# Finding the strain along [0001] under uniaxial stress that gives SiC (P6_3mc) the band gap I want

The question is at which strain along [0001] under uniaxial stress the band gap of SiC (P6_3mc) reaches 2.379 eV, within 0.010 eV, and r2SCAN calculations in the unnamed code are used to find it. We can run the calculation at 0, +1, +2 and +3 % and at no other setting.

The search begins at 0 %, which gives 2.598 eV. The first run used the setting at the very end of the range, and its result was too high, so the search continued with the settings on the only side left, beginning with +2 %. It gave 2.455 eV.

Drawing a straight line through the two most recent points puts the target near +3.1 %, so the next run is at +3 %, the closest setting available, and it yields 2.384 eV. This is close enough to the target of 2.379 eV, and the search ends after three runs.